# Matching a wanted lattice parameter b within a set of crystals of space group Pm that contain tellurium

Among 11 crystals of space group Pm that contain tellurium, we look for one with a lattice parameter b of 4.7232 Å, to within 0.0300 Å. Calculations use PBE in the unnamed code, one candidate per run.

The mean atomic mass of each candidate is already known and listed below:

| candidate | mean atomic mass (u) |
|---|---|
| Zn8TeSe3S4 | 63 |
| Cr3TeO8 | 34 |
| Al3Ga2InTe4S4 | 70 |
| Mg2ZnCdTe4 | 92 |
| AlGa2In3Te4S4 | 82 |
| GaIn2Te2S2 | 88 |
| Sb4Te4SeS | 111 |
| Ge3SnTe2S2 | 82 |
| Mg2Hg2TeSe2S | 96 |
| ZnCd7TeSe3S4 | 84 |
| CdHg5Te6 | 157 |

For crystals of space group Pm that contain tellurium, earlier results show that the lattice parameter b is mostly larger where the mean atomic mass is higher. We let this guide the search.

1. For Mg2ZnCdTe4, the first crystal calculated, the lattice parameter b is 4.5523 Å.
2. That's too low, so next is a crystal with a higher mean atomic mass: Sb4Te4SeS, at 111 u. It gives 4.2310 Å.
3. The result for Sb4Te4SeS moved away from the target, against the rule of thumb, so the mean atomic mass is not all that counts. The search goes on. Because the result is too low, CdHg5Te6 is calculated next. Its mean atomic mass of 157 u is higher, and it yields 4.7111 Å.

CdHg5Te6 meets the target with 4.7111 Å, after three runs.